A search among crystals that contain selenium for a given density

Among 12 crystals that contain selenium, one with a density of 5.329 g/cm³, within 0.100 g/cm³, is sought. Calculations with MACE-MPA-0 in MACE are run one candidate at a time.

The mean atomic mass is known for all candidates. It is listed below.

```json
[
  {"candidate": "AlGaSe3", "structure": "R3c", "mean atomic mass (u)": 66.72},
  {"candidate": "Y2MnSe4", "structure": "spinel", "mean atomic mass (u)": 78.38},
  {"candidate": "GaInSe3", "structure": "R3c", "mean atomic mass (u)": 84.29},
  {"candidate": "Sr4GeTe4Se", "structure": "R3m", "mean atomic mass (u)": 101.25},
  {"candidate": "CuSe", "structure": "P6_3/mmc", "mean atomic mass (u)": 71.26},
  {"candidate": "GaGe2Sb3Se8", "structure": "C222", "mean atomic mass (u)": 86.57},
  {"candidate": "CaIn2Se4", "structure": "I-42m", "mean atomic mass (u)": 83.66},
  {"candidate": "BaCu2SnSe4", "structure": "Ama2", "mean atomic mass (u)": 87.38},
  {"candidate": "Pb4TeSeS2", "structure": "R3m", "mean atomic mass (u)": 137.44},
  {"candidate": "BeCdTeSe", "structure": "P3m1", "mean atomic mass (u)": 82.00},
  {"candidate": "Ge2Pb2Te3Se", "structure": "Pmmm", "mean atomic mass (u)": 127.68},
  {"candidate": "GaTlTeSe", "structure": "Amm2", "mean atomic mass (u)": 120.17}
]
```

For crystals that contain selenium, earlier results link the mean atomic mass and the density. A higher mean atomic mass mostly means a higher density. The choice of candidates follows this rule.

GaTlTeSe is the first candidate. It gives 6.531 g/cm³.

This is too high, so the next candidate has a lower mean atomic mass: BaCu2SnSe4, with 87.38 u. It gives 5.306 g/cm³.

The result is close enough to the target of 5.329 g/cm³. This crystal is the answer, found after two runs.